The task is to find, among 11 crystals of space group P3m1, a crystal with an elastic constant C12 of 73 GPa within 4 GPa. We use PBE in GPAW and treat the candidates one by one.

For each candidate, the volume per atom is already known from previous calculations. The table collects these values.

```
candidate	volume per atom (Å³)
Na3Li3Sb2	24.86
YScInN3	12.99
Na3Li3As2	21.10
Na3Li3Bi2	26.46
AlGaSbAs	26.68
GaB2P3	14.69
TaNbC	14.05
ZnCd2Se3	27.50
Al3P2N	17.25
Ti3Pt3SiGe2	17.63
Na3Li3P2	19.48
```

The choice of the next candidate follows a trend seen in earlier results for crystals of space group P3m1: a larger volume per atom mostly comes with a lower elastic constant C12.

The search starts with Ti3Pt3SiGe2. Its elastic constant C12 is 115 GPa. The value lies above the target. We therefore choose Na3Li3Sb2, with a larger volume per atom of 24.86 Å³, and obtain 23 GPa. The last two results, joined by a straight line, point to a volume per atom of about 20.93 Å³. Of the candidates left, Na3Li3As2 (21.10 Å³) comes closest, and its calculation returns 33 GPa. We are below the target and move to Na3Li3P2, whose volume per atom of 19.48 Å³ is smaller. This gives 41 GPa. After four runs, the search ends without a match. The results so far, together with the rule that guides the search, place the wanted crystal at a volume per atom between 17.63 Å³ and 19.48 Å³, but none of the untried candidates falls in that range. The closest result belongs to Na3Li3P2, at 41 GPa.